Goal: find the pressure at which the mean nearest-neighbour distance of Ba2NiMoSe6 (Fm-3m) reaches 2.615 Å, within 0.003 Å. Calculated with PBEsol in VASP. Settings are limited to 0, 1.5, 3 and 6 GPa. Other values cannot be run.

Run 1, at 0 GPa, gives 2.636 Å. 1.5 GPa is next, because pressure usually brings the atoms closer together and the value so far is too high. It gives 2.616 Å. That is within the tolerance. We stop here.